The minimum direct gap of ScTaO4 (I-4m2) should come to 5.51 eV, within 0.01 eV. The strain along [100] under uniaxial stress that achieves this is sought with GLLB-SC in GPAW 26.7.0. These calculations used structures already relaxed with r2SCAN. The available settings are -3, -1.5, 0, +1.5 and +3 %, and nothing in between can be run.

The first run, at +3 %, gives 5.37 eV. Already at an end of the range, the first run gave a value that is too low. That leaves settings on one side only. Next is +1.5 %, which gives 5.41 eV. The last step went the right way but not far enough. Next comes 0 %, further on. It gives 5.46 eV. By a linear estimate, the target lies near -1.5 %. The next run uses the nearest setting, -1.5 %, and returns 5.48 eV. The last two results, joined by a straight line, point to about -3.7 %. At -3 %, the closest setting, the value is 5.51 eV. Close enough to 5.51 eV. The search stops after five runs.

Below, each run from the text above appears in sequence.

```
strain (%),minimum direct gap (eV)
3,5.37
1.5,5.41
0,5.46
-1.5,5.48
-3,5.51
```